# Finding the strain along [010] under uniaxial stress that gives Sn2OF5 (C2/m) a desired band gap

Using GPAW with LDA, we looked for the strain along [010] under uniaxial stress at which Sn2OF5 (C2/m) attains a band gap of 1.96 eV, accepting results within 0.01 eV. The geometries used throughout were relaxed beforehand with r2SCAN, a different method from the one used for the properties. Runs are available at -2.4, -1.2, 0, +1.2 and +2.4 % and at no other settings.

At 0 %, the starting point, the result is 1.99 eV. This is too high. We needed a second point to see which direction helps and chose -1.2 %, which gives 2.02 eV. The linear estimate based on the last two runs is about +1.2 %. Running at +1.2 %, the nearest setting on offer, gives 1.98 eV. Following a straight line through the two most recent runs, we expect the target around +2.4 %. At +2.4 %, the nearest available setting, we obtain 1.96 eV. That result lies within the tolerance, and no further runs were needed. The search took four runs in total.

The runs are gathered below, in the same order in which they were performed.

```
strain (%)  band gap (eV)
0                    1.99
-1.2                 2.02
1.2                  1.98
2.4                  1.96
```